The aim is to find which of 12 crystals that contain oxygen has a Young's modulus of 68.31 GPa to within 7.00 GPa. Candidates are taken one at a time and calculated with SevenNet-l3i5 in SevenNet. The candidates and their volume per atom, as known from earlier calculations, are these:

```
candidate,volume per atom (Å³)
TlCu3O2 (R-3m),16.5
La4B2O5 (C2/m),14.5
Li2TaNbO6 (P4/m),11.7
YNbO4 (Cmmm),13.8
CdSbO3 (R3),14.1
Mn2SeSO8 (Amm2),13.3
ZnCdCu2O4 (Pm),13.1
ZnCd3O4 (P-43m),15.8
ScAl2InO6 (P-3m1),10.9
LaAs3O9 (C222_1),16.2
InFeO3 (R3c),11.8
BaSrScTaO6 (F-43m),14.0
```

In crystals that contain oxygen, as earlier results show, the Young's modulus mostly decreases as the volume per atom becomes larger. This served as our guide in the search.

The first candidate is CdSbO3, and its Young's modulus comes out as 82.70 GPa. The result is above the target. We therefore pick ZnCd3O4, whose volume per atom is larger at 15.8 Å³, and obtain 63.04 GPa. This crystal therefore meets the requirement, which completes the search after two runs.